Here's the question. At what pressure does the lattice parameter c of MgSi2GeN4 (I-4) reach 7.16 Å, within 0.04 Å? We answer it with r2SCAN calculations in VASP 6.6.1. The choices are 0, 4, 8 and 16 GPa. Those are the only settings we can run.

The first run is at 0 GPa, and it gives 7.86 Å. Right now we are too high. Here is the physics: pressure usually shortens the lattice parameters. That points to 8 GPa. The result is 7.56 Å. Put a straight line through those two points. The target sits at roughly 18.7 GPa. We run 16 GPa, the nearest setting, and get 7.15 Å. This one is within the tolerance. So we are finished. It took three runs.